The task is to find, among 10 films that contain germanium, a crystal with a band gap of 0.8 eV, to within 0.1 eV. Each candidate is calculated separately with PBEsol in VASP. The table below lists the mean nearest-neighbour distance of each candidate from earlier calculations.

<table>
<tr><th>candidate</th><th>crystal structure</th><th>film</th><th>mean nearest-neighbour distance (Å)</th></tr>
<tr><td>HfNiGe2(100)</td><td>Pmn2_1</td><td>5.8 Å</td><td>2.5052</td></tr>
<tr><td>Mg2Si3GeN6(110)</td><td>–</td><td>10 Å, Ge at the surface</td><td>1.7917</td></tr>
<tr><td>CaGeN2(110)</td><td>I-42d</td><td>3.8 Å</td><td>1.9102</td></tr>
<tr><td>Ti2Si3Ge(110)</td><td>C222_1</td><td>6.0 Å</td><td>2.4970</td></tr>
<tr><td>Fe5Si2Ge3(10-10)</td><td>–</td><td>7 Å, Si at the surface</td><td>2.3648</td></tr>
<tr><td>CoPtSiGe(100)</td><td>P2_1</td><td>14.3 Å</td><td>2.3544</td></tr>
<tr><td>MgGeN2(100)</td><td>Pna2_1</td><td>8.2 Å</td><td>1.8497</td></tr>
<tr><td>Mg4SiGe(11-20)</td><td>R-3m</td><td>11.2 Å</td><td>2.7084</td></tr>
<tr><td>Ga2SiGeO7(010)</td><td>Cm</td><td>4.1 Å</td><td>1.7559</td></tr>
<tr><td>GeSnO4(100)</td><td>Cmmm</td><td>12.9 Å</td><td>1.9097</td></tr>
</table>

The search is guided by earlier results for films that contain germanium: where the mean nearest-neighbour distance is larger, the band gap is mostly smaller. For Ga2SiGeO7(010), the first candidate, the calculation gives 1.8 eV. We need a lower value and therefore a larger mean nearest-neighbour distance. The next candidate, Fe5Si2Ge3(10-10) (2.3648 Å), yields 0.0 eV. The result falls short of the target. We pick a crystal with a smaller mean nearest-neighbour distance, GeSnO4(100) at 1.9097 Å, and obtain 0.8 eV. With this result the target of 0.8 eV is met, and the search among the crystals is complete.